# Finding the strain along [001] under uniaxial stress at which WS2 (P2_1/c) reaches a chosen density

For WS2 (P2_1/c), the question is what strain along [001] under uniaxial stress gives a density of 8.244 g/cm³, within 0.009 g/cm³. Runs at different settings were calculated in VASP with PBEsol. Calculations can only be carried out at the following settings: -3, -2, -1 and 0 %.

The value at -2 %, the first setting tried, is 8.308 g/cm³.

Because stretching a crystal usually lowers its density, and the value at this point is too high, it makes sense to move to -1 %. This run gave 8.249 g/cm³. This result is close enough to the target of 8.244 g/cm³, and the search stops after two runs.